### A search for transverse speed of sound among crystals that contain aluminium

Which of 15 crystals that contain aluminium has a transverse speed of sound of 4.976 km/s, within 0.100 km/s? The transverse speed of sound is calculated with CHGNet 0.3.0 in the chgnet package, one candidate at a time.

Here is the mean nearest-neighbour distance for each candidate, taken from earlier calculations.

| candidate | structure | mean nearest-neighbour distance (Å) |
|---|---|---|
| LaScAlBiO6 | R3 | 2.044 |
| Y2AlN3 | Immm | 2.253 |
| Al2O3 | R3m | 1.882 |
| GaAlAs2 | P-4m2 | 2.484 |
| AlRh | CsCl type | 2.603 |
| Al2O3 | R-3 | 1.868 |
| Sc2AlN3 | Immm | 2.132 |
| GaAlSb2 | P-4m2 | 2.683 |
| Mg3Al | Cu3Au type | 3.089 |
| La2AlRuO6 | P4/mmm | 2.072 |
| LaAl2 | cubic Laves | 3.044 |
| CdAl2O4 | spinel | 1.984 |
| SrTiAl2O6 | P4/mmm | 1.982 |
| AlInP2 | P-4m2 | 2.428 |
| AlFeO3 | R3c | 1.910 |

Earlier results for crystals that contain aluminium show that those with a larger mean nearest-neighbour distance mostly have a lower transverse speed of sound, which helps guide the choice.

1. First up is SrTiAl2O6, which gives 4.507 km/s.
2. The result is below the target. Moving to a smaller mean nearest-neighbour distance, we try Al2O3 (R-3) (1.868 Å), which gives 5.145 km/s.
3. The last two results, taken on a straight line, suggest a mean nearest-neighbour distance of roughly 1.898 Å. Nearest to that among the rest is AlFeO3 (1.910 Å), giving 4.044 km/s.
4. Below target. Next is Al2O3 (R3m), chosen for its smaller mean nearest-neighbour distance (1.882 Å), and it gives 4.980 km/s.

This is the crystal we were looking for, found after four runs.